### The strain along [0001] under uniaxial stress that gives Cs2HF (R-3m) a chosen minimum direct gap

At which strain along [0001] under uniaxial stress does the minimum direct gap of Cs2HF (R-3m) come to 3.39 eV, within 0.01 eV? Calculations with PBE in GPAW answer this. Runs are possible at -1.2, 0, +1.2 and +2.4 % only.

The first run, at -1.2 %, gives 3.48 eV. The first result, from a setting at the end of the range, lies above the target. The remaining settings all lie on one side, and the search picks 0 % from them. This run returns 3.45 eV. The last two runs, joined by a straight line, point to about +2.4 %. The search takes +2.4 %, the nearest available, and obtains 3.39 eV. This meets the target of 3.39 eV within the tolerance, so no further run follows.